In this section, the biaxial strain in the plane normal to [111] was sought at which the volume per atom of AlN (zinc blende) reached 10.57 Å³ to within 0.03 Å³. The runs were made with PBEsol in the unnamed code. Only the settings -2.5, -2.08, -1.67, -1.25, -0.42, 0, +0.83, +1.25, +1.67 and +2.5 % were open to calculation.

At 0 %, the first calculation yielded 10.49 Å³. The value obtained so far was too low. Since stretching a crystal usually gives it more volume, the next run used +0.83 %, which gave 10.63 Å³. No setting met the tolerance. The target of 10.57 Å³ fell between the results for the adjacent settings 0 % and +0.83 %, of which +0.83 % came closer with 10.63 Å³. Linear interpolation placed the target at about +0.47 %.